This entry determines the pressure at which WSi2 (I4/mmm) attains a lattice parameter c of 7.770 Å, within a tolerance of 0.003 Å. The calculations use PBEsol and were run in Quantum ESPRESSO. It should be understood that results can be obtained solely at 0, 2, 4 and 6 GPa.

The search begins at 0 GPa, where the value obtained is 7.814 Å. The next run uses 2 GPa and gives 7.795 Å. This setting was chosen because the value so far was too high, and pressure usually shortens the lattice parameters. A straight line through the last two runs reaches the target at about 4.6 GPa. The nearest available setting is 4 GPa, which gives 7.777 Å. The direction was right, the distance too small. A run at 6 GPa, beyond the last setting, gives 7.760 Å. No available setting meets the tolerance. The results for 4 GPa and 6 GPa, which are neighbours, enclose the target of 7.770 Å, and linear interpolation between them places it at about 4.8 GPa. The nearest result is that of 4 GPa, namely 7.777 Å.